**Selecting from cobalt-doped crystals by substitution energy**

Here the search runs over 10 cobalt-doped crystals, seeking a substitution energy of 0.9 eV within 0.2 eV. We compute one candidate at a time, with r2SCAN+rVV10 in the unnamed code.

From earlier calculations, the candidates have these values of distance to the site's neighbours:

\begin{tabular}{lrrr}
\hline
candidate & crystal structure & defect & mean distance to neighbours (Å) \\
\hline
GaP & zinc blende & Co-doped, cell of 54 atoms & 2.257 \\
Au & fcc & Co-doped, cell of 27 atoms & 2.845 \\
SnS2 & CdI2 type & Co-doped, cell of 27 atoms & 2.307 \\
SiN2 & Pa-3 & Co-doped, cell of 48 atoms & 1.917 \\
SrTiO3 & I4/mcm & Co-doped, cell of 40 atoms & 1.946 \\
Mg2Al3GaO8 & R-3m & Co-doped, cell of 28 atoms & 1.934 \\
ZnAl2O4 & spinel & Co-doped, cell of 28 atoms & 1.948 \\
ThNi2B2C & I4/mmm & Co-doped, cell of 30 atoms & 2.061 \\
Rh & fcc & Co-doped, cell of 27 atoms & 2.650 \\
ZnGa2O4 & spinel & Co-doped, cell of 28 atoms & 1.930 \\
\hline
\end{tabular}

Earlier results for cobalt-doped crystals show that those with a larger distance to the site's neighbours mostly have a lower substitution energy. This guides the choice of the next candidate. For the first candidate, Co-doped ZnGa2O4, the calculation gives 1.9 eV. To bring the value down, we pick Co-doped ThNi2B2C, whose distance to the site's neighbours of 2.061 Å is larger. This yields 0.3 eV. A straight line through the last two results puts the target at a distance to the site's neighbours of about 2.012 Å. Of the candidates left, Co-doped ZnAl2O4 comes nearest (1.948 Å), and it gives 1.3 eV. The search ends without a match. On the results so far and the rule guiding the search, the crystal sought should have a distance to the site's neighbours between 1.948 Å and 2.061 Å, yet none of the untried candidates falls in that range. The closest result was that of Co-doped ZnAl2O4, at 1.3 eV.